The aim is to find the thickness of a film with (110) faces at which PbS (rock salt) has a band gap of 1.025 eV, within 0.050 eV. The band gap is calculated with PBE in GPAW 26.7.0. The structures used here come from a prior relaxation with PBEsol. The settings at which a run can be performed are 4.2, 8.3, 12.5 and 16.7 Å, and no intermediate values are available.

The search starts at 4.2 Å, which gives 1.747 eV. Because the starting setting lies at the edge of the range and its result is too high, the remaining settings all lie on one side. Of these, 12.5 Å is run next and yields 1.013 eV. The result matches 1.025 eV within the tolerance. The search ends here.